This search looks for the share of In replaced by Al that gives In2O3 (R-3c) a lattice parameter a of 4.7665 Å. The tolerance is 0.0400 Å. Each run uses PBEsol+D3 in GPAW. Settings are fixed in advance. They are 0, 25, 50, 75 and 100 %, and runs are possible at these only.

First run: at 75 %, the value is 4.9591 Å. The value is above the target. One run does not show which way to go. So a second run is made at 100 %, giving 4.7771 Å. That is close enough to 4.7665 Å. No further runs are needed.